Worked exercise: screening crystals of space group C2 for a given band gap

Using G0W0@PBE in VASP, we calculated the band gap of one candidate at a time, looking among 10 crystals of space group C2 for a value of 5.0 eV within 0.2 eV. The calculations started from structures that had been relaxed with r2SCAN. The mean atomic mass of each candidate was already known and was listed in the table below.

```
candidate,mean atomic mass (u)
YInSi2O7,33.8
SiGeS2O2,32.8
Sn2TeS3,76.9
Si2GeSnO8,31.3
Si11Ge,31.8
Si2GeO6,25.0
Y2ScIn3N6,54.3
Sn4Se7S,88.3
TaNb3N4,64.5
SiGe3O8,31.2
```

Among crystals of space group C2, earlier results showed that the band gap was mostly smaller where the mean atomic mass was higher. The search followed this trend. Starting with Si2GeSnO8, we found a band gap of 6.3 eV. Being too high, the result led to the choice of SiGeS2O2, a crystal with a higher mean atomic mass of 32.8 u, which yielded 4.9 eV. This crystal met the target within the tolerance, and the search ended after two runs.